# Control of density in W3Mo5N8 (P-6m2) by strain along [0001] under uniaxial stress

The task is to find the strain along [0001] under uniaxial stress at which W3Mo5N8 (P-6m2) has a density of 12.02 g/cm³, to within 0.01 g/cm³. Calculations with PET-OMAD-S, run in UPET, are used for this. The setting can take only the values -0.75, 0, +0.75 and +1.5 %, and each run uses one of these.

The first run, at 0 %, gives 11.99 g/cm³.

The current value is too low, and stretching a crystal usually lowers its density. Accordingly, -0.75 % is chosen next. It gives 12.02 g/cm³.

This agrees with the target of 12.02 g/cm³ to within the tolerance, which ends the search after two runs.